Calculations with LDA, run in CP2K 2026.2, were set up to find the biaxial strain in the (0001) plane at which the density of TiMoTe2S2 (P-6m2) reached 6.08 g/cm³, give or take 0.01 g/cm³. Only a fixed set of settings was available for the simulations: -1.5, -0.75, 0, +0.75 and +1.5 %.

The search began at -0.75 %, which gave 6.26 g/cm³. With the current value too high, the search drew on a basic fact: stretching a crystal usually lowers its density. Following it, the next run was made at +0.75 % and gave 6.14 g/cm³.

A straight line through the last two runs reached the target at about +1.50 %. The nearest available setting was +1.5 %, which gave 6.07 g/cm³. The value was within the tolerance of the target, which ended the search after three runs.